A minimum direct gap of 4.64 eV, within 0.10 eV, is sought among 12 crystals of space group P6_3 that contain oxygen. Candidates are calculated one after another with HSE06@PBE in GPAW. The calculations used structures relaxed beforehand with PBE.

Each candidate's mean atomic mass is known beforehand, as listed below.

```
candidate  mean atomic mass (u)
NaAlSiO4                   20.3
AlTlSiO4                   46.2
CsLiSO4                    33.7
NaLiSO4                    18.0
LiAgSO4                    30.1
RbLiSO4                    26.9
KLiSO4                     20.3
GaI3O9                     45.7
LiIO3                      36.4
SnSiO4                     35.1
CsAlSiO4                   36.0
RbAlSiO4                   29.2
```

The search was guided by earlier results for crystals of space group P6_3 that contain oxygen. In these, the minimum direct gap is mostly smaller where the mean atomic mass is higher.

The search begins with KLiSO4, which gives 7.18 eV.

This is too high. A crystal with a higher mean atomic mass is next. This is GaI3O9, with a mean atomic mass of 45.7 u. It gives 4.73 eV.

This crystal is therefore the one sought.